## Selecting a crystal from crystals that contain carbon by its Young's modulus

The Young's modulus of 14 crystals that contain carbon is to be calculated with PET-OMat-S in UPET, one candidate at a time, until one meets 148.54 GPa within 10.00 GPa.

The table below gives the formation energy of each candidate, taken from earlier calculations.

```
candidate     structure  formation energy (eV/atom)
CrMo3CN3             Pm                      -0.410
SiC              P6_3mc                      -0.263
Nb2VCN2            Amm2                      -0.837
Ge5C3                Cm                       0.604
Ta3W2C5            R-3m                      -0.272
Hf2Si2Ge3C         Fmm2                       0.179
HgGeB2C          Pmn2_1                       0.521
Ta3SiC4           P-43m                       0.083
ZrWC               P3m1                      -0.388
NbCrAlC          P6_3mc                      -0.312
ZrNb2CN2           P3m1                      -1.034
HfTi2Nb2C2N3       Imm2                      -1.168
Zr3CN2             Immm                      -1.560
Si3SnC4            P3m1                       0.125
```

Since earlier results for crystals that contain carbon show a higher formation energy mostly accompanying a lower Young's modulus, the search among them relied on this tendency.

The first candidate is ZrWC, whose Young's modulus comes out as 234.77 GPa.

Since the result lies above the target, we turn to a crystal with a higher formation energy, namely Ta3SiC4 (0.083 eV/atom), which yields 151.93 GPa.

Its value matches the target of 148.54 GPa within the tolerance, so this crystal is the one the search was looking for.